Calculations with PET-MAD-S 1.6 in UPET determine at which share of N replaced by C the lattice parameter c of TaWN2 (Pmm2) reaches 5.029 Å within 0.007 Å. Computations were restricted to 0, 25, 50, 75 and 100 %.

A first run at 25 % gives 5.069 Å.

Too high, but with one run the direction is unknown. A second run at 75 % gives 5.116 Å.

The result moved away from the target, so the next run is at 0 % in the opposite direction. It gives 5.034 Å.

This is within tolerance: 0 % gives 5.034 Å, found in three runs.